Which of the 12 crystals of space group P6_3mc has a band gap of 1.68 eV, within 0.20 eV, is found by calculating candidates in turn with HSE03 in VASP. The geometries come from an earlier relaxation with PBEsol.

Known in advance for every candidate: the mean atomic mass.

| candidate | mean atomic mass (u) |
|---|---|
| BeAgSb | 79.5 |
| LiBeSb | 45.9 |
| Ga2InN3 | 49.4 |
| SiC | 20.0 |
| LiCoO2 | 24.5 |
| ZnS | 48.7 |
| BeAuSb | 109.2 |
| SnC | 65.4 |
| Ga2InAs3 | 79.8 |
| TiSnO4 | 38.4 |
| TiGeO4 | 30.7 |
| TiCO4 | 20.6 |

The choice is guided by earlier results for crystals of space group P6_3mc: in these, a higher mean atomic mass mostly comes with a smaller band gap.

We start with TiSnO4. The result is 5.43 eV.

The value is above the target. The next candidate, Ga2InAs3, has a higher mean atomic mass of 79.8 u and yields 0.52 eV.

A straight line through the last two results puts the target at a mean atomic mass of about 70.0 u. Of the remaining candidates, SnC comes nearest (65.4 u). It gives 1.59 eV.

The tolerance is met, and the search ends with this crystal.